We look for the share of Pt replaced by Pd that brings the density of Pt2Mo (Immm) to 12.1 g/cm³, allowing a tolerance of 0.3 g/cm³. The calculations use SevenNet-0 in SevenNet. Since calculations could be done at 0, 37.5, 62.5, 87.5 and 100 % only, the question must be answered among these values.

The search opens with a run at 37.5 %, which gives 15.1 g/cm³. The result lies above the target, and the direction is not yet known, so we add a run at 87.5 %. It gives 12.0 g/cm³. This lies within the tolerance, so 12.1 g/cm³ counts as reached after two runs in total. For the record, interpolating between the runs gives about 85.9 % as the setting for exactly 12.1 g/cm³.